Among 9 crystals of space group Pm, we look for one with a formation energy of -0.547 eV/atom, within 0.040 eV/atom. The formation energy is calculated with MACE-MPA-0 using MACE, for one candidate after another.

We begin with what is already known. Earlier calculations provide the mean nearest-neighbour distance for every candidate, and these values are collected here.

```
candidate   mean nearest-neighbour distance (Å)
MnFe2PtB4                                  1.99
ZrTiMoN3                                   2.11
Ni6PtRuSi8                                 2.31
Cd4Te2SeS                                  2.68
YScAl2N4                                   1.96
Fe3Rh3AsP2                                 2.34
HfSiGe2O8                                  1.88
Cd2Sn2SeS3                                 2.80
HfTaN                                      2.19
```

Since earlier results for crystals of space group Pm show that a larger mean nearest-neighbour distance mostly goes with a higher formation energy, we can use the mean nearest-neighbour distance to guide the choice.

The search starts with Cd2Sn2SeS3, which gives -0.451 eV/atom.

This is too high, so a crystal with a smaller mean nearest-neighbour distance comes next: Cd4Te2SeS, with 2.68 Å. It gives -0.548 eV/atom.

This matches the target within the tolerance, so this crystal is the one we were looking for.